Goal for Pt (fcc): find the pressure that gives a mean nearest-neighbour distance of 2.7509 Å, to within 0.0020 Å. Runs are done in UPET at the PET-OMAD-S level. We can set up runs at 0, 2.5, 5 and 10 GPa and at no other setting.

Run 1, at 10 GPa, yields 2.7366 Å.

Current value too low. As pressure usually brings the atoms closer together, 5 GPa is the setting to try now. It gives 2.7515 Å.

This meets the target of 2.7509 Å. Search ends.